### A search over the pressure for a chosen lattice parameter b of ZnSiN2 (Pna2_1)

This search aims to find the pressure at which ZnSiN2 (Pna2_1) attains a lattice parameter b of 6.160 Å, to within 0.007 Å, using PET-OMat-S calculations in UPET. Runs were possible at 0, 5, 10, 15 and 20 GPa and at no other settings, which limits the question to these points.

The first run, at 0 GPa, gives 6.319 Å. The value so far was too high. Because pressure usually shortens the lattice parameters, the next run used 5 GPa, which gave 6.265 Å. From the last two runs, a linear estimate puts the target at roughly 14.7 GPa. At 15 GPa, the closest setting available, the result is 6.175 Å. The last step went the right way but not far enough, so the next run is at 20 GPa, further on. It gives 6.138 Å. No setting reached the target. The neighbouring settings 15 GPa and 20 GPa bracket 6.160 Å, but neither result falls within the tolerance. The closer of the two is 15 GPa, at 6.175 Å, and a straight line between the two results reaches the target at about 17.0 GPa.

Each run described in this section appears in the table below, arranged in the order in which it was made.

```
pressure (GPa)  b (Å)
0               6.319
5               6.265
15              6.175
20              6.138
```